For SiGe (C2/c), the thickness of a hydrogen-capped film with (001) faces giving a band gap of 1.732 eV (within 0.060 eV) is determined by a series of HSE06@PBE runs in GPAW 26.7.0. Prior to these calculations, the structures had been relaxed with PBEsol. No settings other than 5.6, 8.3, 11.1 and 13.9 Å were considered in the runs.

The first calculation, at 13.9 Å, results in 1.564 eV.

The first run was made at the extreme setting and gave a value that is too low, so only settings on one side remain. The next run, at 11.1 Å, gives 1.752 eV.

The target of 1.732 eV is met within the tolerance, and the search is stopped.